This search looks for the share of Th replaced by La that gives Th2Zn (I4/mcm) a volume per atom of 27.21 Å³, to within 0.08 Å³. Each run is an r2SCAN calculation in the unnamed plane-wave code. Calculations are available only at 0, 25, 50, 75 and 100 %.

At 75 %, the first result is 27.99 Å³. The value is above the target. The direction is not yet known, so a second run follows at 50 %. The result is 27.54 Å³.

By a linear estimate, the target lies at about 32 %. The run is made at 25 %, the nearest possible setting. It yields 27.22 Å³. This is within the tolerance, and the search ended.